This search covers 15 crystals that contain sulfur. The goal is a band gap of 0.548 eV, within 0.100 eV. Each candidate is calculated in turn with PBE+D4 in CP2K. Before these calculations, all structures had been relaxed with PBEsol. Each candidate has a known mean atomic mass. These values are listed here.

| candidate | structure | mean atomic mass (u) |
|---|---|---|
| MgZn3S4 | Pmc2_1 | 44 |
| BiSbS3 | Cc | 85 |
| Mg4As2S | P4/mmm | 40 |
| Mg3Zn5SeS7 | P3m1 | 44 |
| Zn5SeS4 | R3m | 53 |
| Zn4TeSe2S | Pm | 72 |
| ZnGa2S4 | I-4 | 48 |
| ZnHgSeS | R3m | 94 |
| CdZnS2 | R3m | 60 |
| ZnS | P6_3mc | 49 |
| Zn2Hg2TeSe2S | R3m | 106 |
| Zn4Te2SeS | C2 | 78 |
| ZnHgS2 | P3m1 | 83 |
| Zn2Hg2Te2SeS | P3m1 | 112 |
| Zn3SeS2 | Imm2 | 57 |

Candidates are chosen with one trend in mind. In earlier results for crystals that contain sulfur, those with a higher mean atomic mass mostly show a smaller band gap. For Zn3SeS2, the first candidate, the band gap is 1.790 eV. The value is too high. The next crystal, ZnHgSeS, has a higher mean atomic mass of 94 u. The result is 0.260 eV. From a straight line through the last two results, the mean atomic mass should be about 87 u. BiSbS3, with 85 u, is the nearest one left. It gives 0.522 eV. This matches the target of 0.548 eV within the tolerance. The search ends with this crystal.